We searched for the strain along [001] under uniaxial stress that brought the density of ZrPt4MoSi6 (Pm) to 10.263 g/cm³, to within 0.006 g/cm³, using PBEsol calculations in VASP. Only a fixed set of settings was available for the simulations: -1.5, -0.75, 0, +0.75 and +1.5 %.

A first calculation at 0 % yielded 10.323 g/cm³.

With the current value too high, the search drew on a basic fact: stretching a crystal usually lowers its density. Following it, the next run was made at +1.5 % and gave 10.264 g/cm³.

That settled it. The result lay within the tolerance, and two runs had been enough.